Searching among films with (11-20) faces for a given electron affinity

Worked exercise: from a list of 8 films with (11-20) faces, identify one with an electron affinity of 1.0 eV, give or take 0.1 eV. The calculations use LAK in VASP and are done one by one. Before these calculations were made, each structure was relaxed using PBEsol.

For each candidate the band gap has been calculated before, and the values are listed in the table.

| candidate | crystal structure | film | band gap (eV) |
|---|---|---|---|
| Mg2ZnCdS4(11-20) | R-3m | 7.4 Å | 1.7 |
| Ga4InP5(11-20) | R3m | 5.9 Å | 0.9 |
| GaIn4As2P3(11-20) | R3m | 4.2 Å | 2.0 |
| Al4C3(11-20) | R-3m | 8.3 Å | 1.3 |
| Al2SbP(11-20) | P3m1 | 8.2 Å | 1.7 |
| MgCd4Te2Se3(11-20) | R3m | 6.6 Å | 2.1 |
| Cs2BrCl(11-20) | R-3m | 5.0 Å | 4.8 |
| GaAlN2(11-20) | P3m1 | 9.4 Å | 2.9 |

We are guided by earlier results for films with (11-20) faces: within this group, a larger band gap mostly goes with a smaller electron affinity.

We begin with Al4C3(11-20), and its electron affinity is found to be 3.6 eV. The result is above the target. The next candidate should have a larger band gap, and Cs2BrCl(11-20), at 4.8 eV, gives 1.0 eV. With this result we have found the crystal sought, and the search ends.